**Searching crystals that contain aluminium for a target mean nearest-neighbour distance**

Task: find which of 10 crystals that contain aluminium has a mean nearest-neighbour distance of 2.532 Å within 0.030 Å, calculating the mean nearest-neighbour distance with PET-MAD-S 1.6 in UPET for one candidate at a time.

The table gives the known mean atomic mass for every candidate.

| candidate | structure | mean atomic mass (u) |
|---|---|---|
| AlInCdO4 | R3m | 45.5 |
| Y4Al4SiGe3 | Amm2 | 59.1 |
| Al2CuPd | P-3m1 | 56.0 |
| Al2Ga3InAs4P2 | P1 | 61.6 |
| Al6GaSb2As5 | R3m | 60.7 |
| Al2BiAs | P3m1 | 84.5 |
| AlGaO3 | R3c | 28.9 |
| ScAlCu2SeS3 | P1 | 46.8 |
| LuAlIn2 | P4/mmm | 107.9 |
| AlCuAu2 | I-4m2 | 121.1 |

Earlier results for crystals that contain aluminium show that those with a higher mean atomic mass mostly have a larger mean nearest-neighbour distance. This guides the choice.

The first candidate is AlGaO3, with a mean nearest-neighbour distance of 1.880 Å. Too low, hence Al2Ga3InAs4P2, with mean atomic mass 61.6 u, which is higher. It gives 2.417 Å. Too low. Next is Al2BiAs, whose mean atomic mass is higher (84.5 u). Result: 2.546 Å. So this crystal is the one sought.